The question is at which strain along [0001] under uniaxial stress the density of SiC (R3m) reaches 3.048 g/cm³, within 0.010 g/cm³. We answer it with non-SCC DFTB calculations in DFTB+ 25.1. Only the settings 0, +1.5, +3 and +4.5 % can be used here, so any value in between has to be judged from these runs.

At 0 %, the result is 3.158 g/cm³. At this point the result is too high. It is known that stretching a crystal usually lowers its density. Following that, the next run uses +3 %, and the value there is 3.070 g/cm³. Right direction, not far enough. At +4.5 %, further along, we get 3.019 g/cm³. The target of 3.048 g/cm³ is bracketed by +3 % and +4.5 %, two neighbouring settings, and no available setting hits it within the tolerance. We report +3 % as the closest, at 3.070 g/cm³. Drawing a straight line between the two results gives a crossing at about +3.6 %.